Aim: find the strain along [0001] under uniaxial stress at which the volume per atom of SrCaTeS (R3m) reaches 30.317 Å³, within 0.030 Å³. Calculations with MACE-MPA-0 in MACE 0.3.16 answer this. Runs are possible only at -2, -1, 0, +1 and +2 %.

The search starts at 0 %. The result is 30.151 Å³.

The value so far is too low. Since stretching a crystal usually gives it more volume, the next setting is +1 %. It gives 30.299 Å³.

The setting +1 % gives 30.299 Å³, which meets the target. The search used two runs.